Search over strain along [001] under uniaxial stress for a set basal-plane product of resistivity and mean free path of AlCo (CsCl type)

Aim: find the strain along [001] under uniaxial stress at which AlCo (CsCl type) has a basal-plane product of resistivity and mean free path of 14.9 ×10⁻¹⁶ Ω m² (tolerance 0.2 ×10⁻¹⁶ Ω m²). Method: PBEsol, run in Quantum ESPRESSO. Only -2, -1, +1 and +2 % can be run, and nothing else is available.

Began at -1 % and got 15.7 ×10⁻¹⁶ Ω m².

Result above target, direction not yet known. A further run at +2 % gives 18.4 ×10⁻¹⁶ Ω m².

From a linear estimate the target lies at about -1.9 %. The run at -2 %, as near as is available, gives 14.9 ×10⁻¹⁶ Ω m².

Inside the tolerance, so search finished. Total: three runs.